Using Stillinger-Weber in LAMMPS 22 Jul 2025, we searched among 14 crystals that contain mercury for one whose Debye temperature is 182.9 K, allowing a deviation of 5.0 K, and calculated the candidates one by one. Earlier calculations have already given the volume per atom for every candidate, and these values are collected in the following table.

<table>
<tr><th>candidate</th><th>structure</th><th>volume per atom (Å³)</th></tr>
<tr><td>Zn3CdHgS5</td><td>R3m</td><td>21.7</td></tr>
<tr><td>ZnCd4HgS6</td><td>Cm</td><td>24.0</td></tr>
<tr><td>Zn5CdHg2Te8</td><td>Pm</td><td>30.3</td></tr>
<tr><td>ZnCdHg2Te4</td><td>I-42m</td><td>32.4</td></tr>
<tr><td>Cd4HgS5</td><td>R3m</td><td>24.9</td></tr>
<tr><td>Hg4TeSeS2</td><td>P3m1</td><td>27.7</td></tr>
<tr><td>Zn2CdHg3Te6</td><td>P1</td><td>31.9</td></tr>
<tr><td>Zn3HgTe3Se</td><td>Cm</td><td>28.2</td></tr>
<tr><td>Zn2HgSeS2</td><td>P3m1</td><td>22.6</td></tr>
<tr><td>CdHgTeS</td><td>R3m</td><td>29.1</td></tr>
<tr><td>ZnHgS2</td><td>P3m1</td><td>22.3</td></tr>
<tr><td>ZnHg3TeSe2S</td><td>Amm2</td><td>27.0</td></tr>
<tr><td>Zn4Hg2SeS5</td><td>P3m1</td><td>21.8</td></tr>
<tr><td>ZnCdHgSe3</td><td>C222_1</td><td>26.1</td></tr>
</table>

For crystals that contain mercury, previous results indicate that the Debye temperature tends to be lower where the volume per atom is larger, and the choice of the next candidate followed this trend.

The search opened with ZnCd4HgS6, which gave 296.1 K. With the value above the target, we moved to ZnCdHg2Te4, whose volume per atom of 32.4 Å³ is larger, and found 164.2 K. A straight line through the last two results puts the target at a volume per atom of about 31.2 Å³. Of the remaining candidates, Zn2CdHg3Te6 comes nearest with 31.9 Å³, and it gave 164.6 K. With the value below the target, we moved to Zn5CdHg2Te8, whose volume per atom of 30.3 Å³ is smaller, and found 186.3 K. The target of 182.9 K is therefore met by Zn5CdHg2Te8, with a value of 186.3 K, and four runs were needed to find it.